**Setting the pressure to match a wanted lattice parameter c for BaAgBi (P6_3/mmc)**

At what pressure does BaAgBi (P6_3/mmc) reach a lattice parameter c of 8.9809 Å, to within 0.0200 Å? To find out, we run PET-OMat-S calculations in UPET at several settings. The set of settings that can be run is fixed to 0, 0.5, 1 and 1.5 GPa.

Running at 0 GPa first, we obtain 9.3295 Å.

The result so far is too high. Since pressure usually shortens the lattice parameters, the next run moves to 0.5 GPa, which gives 9.2028 Å.

The last two results, joined by a straight line, point to about 1.38 GPa. Running at the nearest available setting, 1.5 GPa, gives 8.9736 Å.

That is close enough to 8.9809 Å, and the search ends after three runs.